# Matching a wanted minimum direct gap among crystals that contain sulfur

Which of 12 crystals that contain sulfur has a minimum direct gap of 0.961 eV, within 0.100 eV? To answer this, the candidates are calculated one at a time with RPBE+D3 in GPAW 26.7.0.

The following table collects known values. It lists the mean nearest-neighbour distance of each candidate, as found in earlier calculations.

| candidate | mean nearest-neighbour distance (Å) |
|---|---|
| Bi2Te2S (R3m) | 2.9899 |
| In2SeS (P-3m1) | 2.6151 |
| Ga4TeSe2S (P3m1) | 2.4870 |
| Mg2SeS (P-4m2) | 2.4817 |
| Li3PS4 (I-42m) | 2.2013 |
| Cd2SeS (P-4m2) | 2.5814 |
| Ga2SeS (P-3m1) | 2.4322 |
| Sb2Te2S (R3m) | 2.9158 |
| Zn2SeS (P-4m2) | 2.3755 |
| ZnS (wurtzite) | 2.3352 |
| MgS (rock salt) | 2.5952 |
| GaInS2 (P6_3mc) | 2.4635 |

The choice is guided by earlier results. For crystals that contain sulfur, those with a larger mean nearest-neighbour distance mostly show a smaller minimum direct gap.

The first calculation is for Zn2SeS. Its minimum direct gap is 1.750 eV. This is too high. So the next candidate should have a larger mean nearest-neighbour distance. It is Ga4TeSe2S, with a mean nearest-neighbour distance of 2.4870 Å. It gives 0.681 eV. By a linear estimate, the target needs a mean nearest-neighbour distance of about 2.4578 Å. Among the remaining crystals, GaInS2 is closest (2.4635 Å). It gives 0.926 eV. The value is close enough to 0.961 eV. This crystal is therefore the answer.